Finding the biaxial strain in the (001) plane that gives Al2GaP3 (Cc) the density we want

At what biaxial strain in the (001) plane does the density of Al2GaP3 (Cc) reach 2.812 g/cm³, to within 0.010 g/cm³? In this example we answer that question with PBEsol calculations in VASP. Runs are possible at -1.5, 0, +1.5 and +3 %, and at no other settings in between or beyond these.

At 0 %, the first run comes out at 2.946 g/cm³. At the moment the value is too high. It helps to recall that stretching a crystal usually lowers its density. Following this, we choose +1.5 %, and the result is 2.882 g/cm³. A linear estimate from the last two runs points to about +3.1 %. The nearest setting we can use is +3 %, and it gives 2.819 g/cm³. This lies within the tolerance, so the search is finished after three runs.